To identify which of 12 crystals that contain aluminium has a formation energy of −0.1795 eV/atom within 0.0300 eV/atom, we compute the formation energy of individual candidates sequentially with LDA in SIESTA. The mean nearest-neighbour distance of each candidate, known from earlier calculations, is listed below.

<table>
<tr><th>candidate</th><th>structure</th><th>mean nearest-neighbour distance (Å)</th></tr>
<tr><td>GaAlSb2</td><td>R3m</td><td>2.64</td></tr>
<tr><td>Al2In4As3P3</td><td>Cm</td><td>2.48</td></tr>
<tr><td>Al4NiPtRu2</td><td>R-3m</td><td>2.49</td></tr>
<tr><td>AlGaCu2S4</td><td>I-4</td><td>2.26</td></tr>
<tr><td>AlIn3Se4</td><td>Cm</td><td>2.56</td></tr>
<tr><td>Al2CoPt</td><td>Heusler</td><td>2.54</td></tr>
<tr><td>Al2Ga4Se3S3</td><td>Cm</td><td>2.36</td></tr>
<tr><td>Mn2AlAu</td><td>P4/mmm</td><td>2.63</td></tr>
<tr><td>AlSb</td><td>zinc blende</td><td>2.66</td></tr>
<tr><td>ScAlIn2O6</td><td>R3</td><td>1.97</td></tr>
<tr><td>AlCd2AgSe4</td><td>I-42m</td><td>2.48</td></tr>
<tr><td>AlGaIn2Sb4</td><td>R3m</td><td>2.70</td></tr>
</table>

The choice of the next candidate is informed by earlier results for crystals that contain aluminium, in which the formation energy tends to be higher where the mean nearest-neighbour distance is larger.

1. The search starts with Al2In4As3P3, which gives −0.3150 eV/atom.
2. The result being too low, the search proceeds to Al2CoPt, whose mean nearest-neighbour distance of 2.54 Å is larger. It returns −0.8270 eV/atom.
3. For Al2CoPt, the value departed from the target against expectation, so the mean nearest-neighbour distance alone does not determine the outcome. The search proceeds nonetheless. With the result too low, AlGaIn2Sb4 is selected for its larger mean nearest-neighbour distance (2.70 Å). Its calculated value is −0.0992 eV/atom.
4. From a straight line through the last two results, a mean nearest-neighbour distance of about 2.68 Å is expected to meet the target. The remaining candidate nearest to this is AlSb, at 2.66 Å, giving −0.1615 eV/atom.

The calculated value for AlSb, −0.1615 eV/atom, fulfils the target of −0.1795 eV/atom, ending the search after four runs.